**Which of the films that contain zirconium has the electron affinity we want**

Here is how I searched the 10 films that contain zirconium for one with an electron affinity of 2.5 eV, to within 0.1 eV. Each electron affinity was calculated separately with HSE06@PBE in GPAW. The crystal structures themselves had been relaxed beforehand with PBEsol. Each candidate's band gap was already available from earlier calculations, and the table below lists them.

```
candidate          crystal structure                     film  band gap (eV)
Zr3Ge2O10(001)                     –   8 Å, Ge at the surface          4.409
BaLa2ZrO6(001)                P2_1/c                    6.0 Å          4.249
Zr3Sn3Te2S10(110)                  –   8 Å, Te at the surface          1.085
Cs2ZrI6(111)                   Fm-3m                   13.3 Å          3.076
ZrS2(001)                     P2_1/c                    9.3 Å          2.063
Zr2Hf3O10(001)                     –   8 Å, Zr at the surface          4.919
MgZr2O5(001)                    Cmcm                   15.6 Å          5.332
Zr5Se2O8(101)                      –  15 Å, Se at the surface          2.423
ZrSnS4(110)                     Imma                    7.7 Å          1.857
BaZrS3(100)                     Pnma                    3.5 Å          1.904
```

Since earlier results for films that contain zirconium show that a larger band gap mostly comes with a smaller electron affinity, I let this guide the choice. To begin with I took MgZr2O5(001), which gave 1.3 eV. That is too low, so next I took a crystal with a smaller band gap: BaLa2ZrO6(001), whose band gap is 4.249 eV. It gave 1.6 eV. The value fell short, so I went on to Zr5Se2O8(101), whose band gap of 2.423 eV is smaller. It came out at 3.9 eV. From a straight line through the last two results I estimated a band gap of about 3.534 eV, and Cs2ZrI6(111), at 3.076 eV, was the closest one still untried. Its result was 3.1 eV. The short answer is that we did not find it. Everything we have computed points to a band gap between 3.076 eV and 4.249 eV, and the rule guiding the search says the same, yet no remaining candidate sits in that interval. Across all four runs, the result that came closest was that of Cs2ZrI6(111), with 3.1 eV.